**Finding the strain along [111] under uniaxial stress that gives Si (diamond) a chosen volume per atom**

To find where the volume per atom of Si (diamond) equals 20.21 Å³ within 0.01 Å³, we vary the strain along [111] under uniaxial stress and calculate each setting with Stillinger-Weber in LAMMPS. We compute this quantity only at -1, 0, +1 and +2 %.

At 0 %, the calculation yields 20.02 Å³.

The value so far is too low. Since stretching a crystal usually gives it more volume, the next run uses +2 %, which gives 20.21 Å³. The result meets the tolerance, and no further runs are needed.